There are 10 crystals of space group R3m to choose from, and the aim is a mean nearest-neighbour distance of 2.78 Å, within 0.03 Å. Each candidate's mean nearest-neighbour distance is computed separately at the PET-MAD-S 1.6 level in UPET.

The following table lists the known mean atomic mass of all candidates.

```
candidate   mean atomic mass (u)
Ti4TaC2N3                  43.85
TaSi4C5                    35.33
AlB4As2P3                  31.30
TaC                        96.48
ZnGeN2                     41.51
Ge9Sn                      77.24
In3Pd3Sn2                 112.64
Si3Ge4Pb2C                 80.12
Zr4Te3SeS4                 79.58
ZrHf3CN3                   85.09
```

Earlier results for crystals of space group R3m show that those with a higher mean atomic mass mostly have a larger mean nearest-neighbour distance, and this guides the choice of candidate.

The calculation for ZrHf3CN3, the first candidate, yields 2.27 Å. This is too low, so a crystal with a higher mean atomic mass is taken next: In3Pd3Sn2, whose mean atomic mass is 112.64 u. It gives 2.77 Å. This crystal therefore meets the requirement, and the search is complete.